The question is which of 12 films that contain germanium has a work function of 4.281 eV, within 0.020 eV. The work function is calculated with PBE in GPAW, one candidate at a time. The mean nearest-neighbour distance of each candidate, known from earlier calculations, is listed below.

```
candidate        crystal structure                     film  mean nearest-neighbour distance (Å)
TaWSi2Ge2(100)                C2/m                    4.1 Å                               2.5681
W2SiGe3(010)                  Amm2                    7.0 Å                               2.5702
TiTaSi2Ge2(100)                 C2                    4.3 Å                               2.6034
CoNi2Ge3(010)                    –  10 Å, Co at the surface                               2.3789
PtIrGe2(010)                Pmc2_1                    6.3 Å                               2.4398
ZrPtGe2(100)                Pmn2_1                    6.2 Å                               2.6563
SiGe2C3(010)                    Cm                    4.8 Å                               1.7073
CaCo2Ge2(101)               I4/mmm                    3.7 Å                               2.4192
CrGeTe2(001)                  Pnnm                    4.1 Å                               2.7456
W3Si5Ge(010)                  Fmm2                   20.7 Å                               2.5758
MnGe(001)                    P2_13                    7.1 Å                               2.4511
Hf3Ge2(100)                 P4/mbm                    3.6 Å                               2.7733
```

Among films that contain germanium, a larger mean nearest-neighbour distance has mostly come with a smaller work function in earlier results, which guides the selection.

The calculation for TiTaSi2Ge2(100), taken first, yields 4.351 eV. Since the result lies above the target, the next candidate should have a larger mean nearest-neighbour distance. The choice is ZrPtGe2(100) (2.6563 Å), giving 4.348 eV. Since the result is too high, CrGeTe2(001) is taken next, with its larger mean nearest-neighbour distance of 2.7456 Å. It gives 4.271 eV. The crystal sought is thus found, its value meeting the target of 4.281 eV within the tolerance.